**Which of the crystals of three elements has the wanted formation energy**

Which of 11 crystals of three elements has a formation energy of −1.1511 eV/atom, within 0.0700 eV/atom? The formation energy is calculated with HSE06 in VASP 6.6.1, one candidate at a time. The following table gives the known mean atomic mass for each candidate.

```
candidate,structure,mean atomic mass (u)
GeCO4,I-4,24.77
Al5InAs6,P3m1,58.27
ZnGeSe3,R-3,74.98
VGaO4,P2/c,30.78
Ga3InAs4,Pm-3m,77.96
Ba2Cu2O3,C2/m,64.25
Mg2AuAs,Heusler,80.13
ScAgS2,I-42d,54.24
Cd2TeS,I-42d,96.12
BaMg2As2,P-3m1,67.16
Al2SbAs,P-6m2,62.66
```

Earlier results for crystals of three elements show that those with a higher mean atomic mass mostly have a higher formation energy. This guides the choice.

1. For the first candidate, Ba2Cu2O3, the calculation gives −1.7861 eV/atom.
2. Since the value is too low, we choose Mg2AuAs, whose mean atomic mass is higher, at 80.13 u. Its result is −0.4733 eV/atom.
3. From a straight line through the two latest results, we expect the target near a mean atomic mass of 71.93 u. The nearest remaining candidate is ZnGeSe3, with 74.98 u, which gives −0.3164 eV/atom.
4. Contrary to expectation, the result for ZnGeSe3 lies further from the target. The mean atomic mass is only a rough guide, and we continue. Since the value is too high, we choose BaMg2As2, whose mean atomic mass is lower, at 67.16 u. Its result is −1.1122 eV/atom.

This crystal meets the target of −1.1511 eV/atom within the tolerance, so it is the one we wanted.